Our goal here is a strain normal to the plane of 1.03 % for WMo3Te8 (Imm2), within 0.10 %. We vary the biaxial strain in the (010) plane and calculate each setting with r2SCAN+rVV10 in VASP. We can only run calculations at -2, -1, +1 and +2 %, so those are the settings we have to work with.

We start at +1 % and get -0.50 %.

Right now we are too low. Here the physics helps: a crystal that is stretched in a plane usually gets thinner across it. That points us to -1 %, which gives 0.53 %.

Fitting a straight line to the last two results, we land at roughly -2.0 %. The closest setting is -2 %, and there we get 1.07 %.

We are within the tolerance now, so we can stop. In total it takes three runs.